A search among crystals that contain magnesium for a given longitudinal speed of sound

Which of 12 crystals that contain magnesium has a longitudinal speed of sound of 3.93 km/s, within 0.20 km/s? The longitudinal speed of sound is calculated with r2SCAN in the unnamed code, one candidate at a time.

Earlier calculations give the following values of mean nearest-neighbour distance for the candidates.

```
candidate,mean nearest-neighbour distance (Å)
MgNi5Te6 (P-31m),2.68
Mg6TeSe5 (P3m1),2.59
MgZnIn4O8 (F-43m),2.07
Mg2Cd3Te5 (I-4m2),2.81
Mg2Si (antifluorite),2.74
NaMgBi (P4/nmm),3.06
MgHfN2 (P3m1),2.08
Mg2VO3 (C2/m),2.09
Mg2SiSnN4 (I-4),1.88
MgWN2 (P6_3/mmc),2.13
MgTe (R3m),2.80
Mg4ZnCdO6 (Pm),2.11
```

As a guide, earlier data on crystals that contain magnesium show that the longitudinal speed of sound is mostly lower for those whose mean nearest-neighbour distance is larger.

1. For Mg2Si, the first candidate, the longitudinal speed of sound comes out as 7.95 km/s.
2. Too high. Moving to a larger mean nearest-neighbour distance, the next candidate is Mg2Cd3Te5 (2.81 Å), with a result of 3.42 km/s.
3. The result is too low. The next candidate, MgTe, has a smaller mean nearest-neighbour distance (2.80 Å) and gives 3.85 km/s.

This crystal therefore meets the criterion, and the search stops after three runs.